**Finding the biaxial strain in the (0001) plane that gives AlGa5In2N8 (P3m1) the wanted band gap**

Here's a search for the biaxial strain in the (0001) plane at which AlGa5In2N8 (P3m1) has a band gap of 0.679 eV (tolerance 0.006 eV). All runs are RPBE, done in SIESTA. The atomic positions and cells were relaxed with PBE first, and the calculations here were run on those structures. Only -1.6, -0.8, 0, +0.8 and +1.6 % are available as settings for the runs, so intermediate values can't be checked directly.

The first run, at -0.8 %, gives 0.646 eV.

The value is below the target, but a single run doesn't show the direction. A second run at -1.6 % gives 0.599 eV.

A straight-line fit to the last two runs points to about -0.24 %. The nearest setting is 0 %, with a result of 0.683 eV.

This one is inside the tolerance, which ends the search.